**Search over pressure for a chosen density of SbI3 (R-3)**

The aim is to find the pressure that brings the density of SbI3 (R-3) to 6.15 g/cm³, with a tolerance of 0.07 g/cm³. Runs were done with PBE+D3(BJ) in VASP. It should be kept in mind that calculations are possible at 0, 2, 4 and 8 GPa and at no other settings.

Starting at 0 GPa, the result is 5.17 g/cm³. The value so far is too low. Since pressure raises the density, the next run uses 4 GPa, which gives 6.12 g/cm³. This falls within the tolerance, so the search is complete after two runs.